Among 12 crystals of space group I-4m2 that contain arsenic, which one has a minimum direct gap of 1.10 eV to within 0.03 eV? We calculate the minimum direct gap with PBE in CP2K 2026.2, taking one candidate at a time.

We begin from the volume per atom of the candidates, taken from earlier calculations and given in the table that follows.

| candidate | volume per atom (Å³) |
|---|---|
| Al3SbAs2 | 25.76 |
| AlGa2As3 | 23.90 |
| Ga3AsP2 | 21.92 |
| Al2InAs3 | 25.43 |
| AlIn2AsP2 | 25.49 |
| AlIn2As2P | 26.53 |
| Al2GaSb2As | 27.95 |
| Al2InSbAs2 | 27.75 |
| AlGa2As2P | 22.83 |
| Al2GaAs3 | 23.65 |
| AlGa2AsP2 | 21.90 |
| Al2GaAsP2 | 21.79 |

The search is guided by a trend seen in earlier results for crystals of space group I-4m2 that contain arsenic, namely that those with a larger volume per atom mostly have a smaller minimum direct gap.

1. Starting with Al2InAs3, we obtain a minimum direct gap of 0.80 eV.
2. To raise the value, the next candidate is Al2GaAs3, with a smaller volume per atom, namely 23.65 Å³. Its result is 1.07 eV.

Since the result falls within the tolerance, the search ends with this crystal.